## Finding a crystal with a given ionisation energy among films with (001) faces that contain oxygen

The question is this. Which of 11 films with (001) faces that contain oxygen has an ionisation energy of 6.45 eV, within 0.10 eV? The ionisation energy is calculated for one candidate at a time, with HSE06@PBE in GPAW. Each structure had first been relaxed with a different method, r2SCAN. The band gap of each candidate is known from earlier calculations. The values are listed below.

| candidate | crystal structure | film | band gap (eV) |
|---|---|---|---|
| MgO(001) | – | 8 Å, Mg at the surface | 5.162 |
| Sb2O3(001) | Pccn | 5.4 Å | 1.355 |
| BaO2(001) | I4/mmm | 13.5 Å | 4.051 |
| In2O3(001) | C2/m | 19.8 Å | 2.302 |
| CsReO4(001) | I4_1/amd | 7.3 Å | 6.001 |
| NaSbO2(001) | C2/c | 6.6 Å | 2.660 |
| CaMoO4(001) | I4_1/a | 8.5 Å | 5.242 |
| ZrGeO4(001) | I4_1/a | 7.9 Å | 5.774 |
| Ag2CO3(001) | P2_1/m | 4.9 Å | 2.897 |
| SrWO4(001) | I4_1/a | 8.9 Å | 6.244 |
| YNbO4(001) | P2/c | 10.5 Å | 5.556 |

Earlier results suggest a rule that holds for films with (001) faces that contain oxygen. Where the band gap is larger, the ionisation energy is mostly higher as well. We follow this rule in choosing candidates. First, Ag2CO3(001) is calculated. Its ionisation energy is 6.85 eV. The value is too high. A smaller band gap is called for, so In2O3(001) comes next (2.302 eV). The result is 7.79 eV. Contrary to the guide, In2O3(001) took us further from the target. Evidently the band gap does not decide everything. We go on. Since the result is too high, Sb2O3(001) is chosen next for its smaller band gap of 1.355 eV. The result is 6.46 eV. With this result the target is met. The search ends here.